We look for the strain along [0001] under uniaxial stress that gives Ti4GaBiC2 (P-6m2) a volume per atom of 14.868 Å³, within 0.010 Å³. Each run is a PBE calculation in GPAW 26.7.0. Runs were possible at a fixed set of settings only. These were -0.75, 0, +0.75 and +1.5 %.

The first run is at 0 %. It gives 14.947 Å³.

The search tries -0.75 % next and gets 14.871 Å³. The reason for this choice is simple. The value was too high, and stretching a crystal usually gives it more volume.

The target is reached, and the search ends after two runs.